This search looked for a crystal among 10 crystals that contain cadmium whose effective hole mass was 1.1 mₑ to within 0.1 mₑ. Each candidate was calculated separately with revTPSS in VASP 6.6.1. Before these calculations, the structures had been relaxed with r2SCAN.

The following values of minimum direct gap, one per candidate, came from earlier calculations.

\begin{tabular}{lrr}
\hline
candidate & structure & minimum direct gap (eV) \\
\hline
MgCdC2S6 & R-3 & 1.478 \\
CdS & P6\_3mc & 1.242 \\
Cd4Pb2Se3S3 & P3m1 & 1.457 \\
Zn2Cd4Se3S3 & P3m1 & 0.922 \\
Zn3Cd5Se4S4 & Cm & 0.918 \\
Cd2SiH2O5 & Imm2 & 2.586 \\
Zn3CdSe3S & R3m & 1.329 \\
Mg2Cd4Se3S3 & P3m1 & 1.295 \\
Sc2Cd3SnO8 & Cm & 1.255 \\
Cd5Te4Se & R3m & 0.589 \\
\hline
\end{tabular}

Among crystals that contain cadmium, a larger minimum direct gap had mostly gone with a larger effective hole mass in earlier results, and the choice was guided by this.

CdS was calculated first and gave 0.3 mₑ. To bring the value up toward the target, Cd4Pb2Se3S3 was taken next for its larger minimum direct gap of 1.457 eV. The result was 0.9 mₑ. A straight line through the last two results put the target at a minimum direct gap of about 1.529 eV. Of the remaining candidates, MgCdC2S6 came nearest, with 1.478 eV, and it gave 1.1 mₑ. The tolerance was met with this crystal, and the search ended.